Dependence of the heat capacity at 300 K of MgS (rock salt) on pressure

This entry determines the pressure at which the heat capacity at 300 K of MgS (rock salt) reaches 21.9 J/(K·mol of atoms), within 0.1 J/(K·mol of atoms), using PBEsol calculations in VASP 6.6.1. Of all possible settings, only 0, 5, 10 and 15 GPa are covered by calculations.

Starting at 0 GPa yields 23.0 J/(K·mol of atoms).
Too high a value at the very first setting, which lies at one end of the range, leaves settings on one side only. Of these, 10 GPa is tried next and gives 21.9 J/(K·mol of atoms).
The run at 10 GPa gives 21.9 J/(K·mol of atoms), which meets the target. In total two runs were needed.